Which of 11 crystals that contain gallium has a formation energy of -2.0397 eV/atom, within 0.0800 eV/atom? Runs with r2SCAN+D3(BJ)-ATM in the unnamed plane-wave code test one candidate at a time.

For each candidate, earlier calculations provide the volume per atom. These values are listed below.

```
candidate             volume per atom (Å³)
Ga3InO6 (R-3)                         10.3
YV2GaO8 (I-4)                         10.7
Ga3Sb2As (P3m1)                       26.5
Ga4C3 (R-3m)                          12.2
GaInTe2 (P-6m2)                       33.4
AlGaCu2O4 (R-3m)                      10.3
GaIn4P5 (R3m)                         24.4
SrAlGaSe4 (P4/nbm)                    26.6
Mg2VGaP4 (I-4)                        21.8
Ga2O3 (R-3c)                           9.6
Ga4In4Bi3SbAs4 (R3m)                  29.4
```

Earlier results for crystals that contain gallium show a trend. Those with a larger volume per atom mostly have a higher formation energy. This guides the choice of candidates. Start with Ga3Sb2As. The run gives -0.2439 eV/atom. The result is too high. Next is a crystal with a smaller volume per atom: AlGaCu2O4, with 10.3 Å³. It gives -1.9036 eV/atom. The last result is too high, so the search moves to a smaller volume per atom. Ga2O3 (9.6 Å³) gives -2.1047 eV/atom. This crystal meets the target. The search is complete.